This report covers a search for the thickness of a film with (010) faces that gives ZnCd3Se2S2 (Cm) a band gap of 1.46 eV within 0.03 eV, based on PBE calculations in the unnamed plane-wave code. The available settings are limited to 4.2, 6.3, 8.4 and 10.4 Å, and no runs are possible in between.

Run 1 at 6.3 Å: 1.66 eV. Too high. With one point the trend is unknown, so 10.4 Å is tried next, giving 1.46 eV. The search ends here, since the result is close enough to the target. Total: two runs.